**Finding the biaxial strain in the (0001) plane at which InAg (R-3m) reaches a target volume per atom**

To find the biaxial strain in the (0001) plane that gives InAg (R-3m) a volume per atom of 20.882 Å³ (within 0.040 Å³), I ran a series of PBEsol calculations in SIESTA. Of all the settings one might want, only 0, +1, +2 and +3 % can actually be computed.

A first run at +2 % comes out at 20.627 Å³.

The value so far is too low. Since stretching a crystal usually gives it more volume, the next setting to try is +3 %, which gives 20.868 Å³. That falls within the tolerance around the target, which ends the search.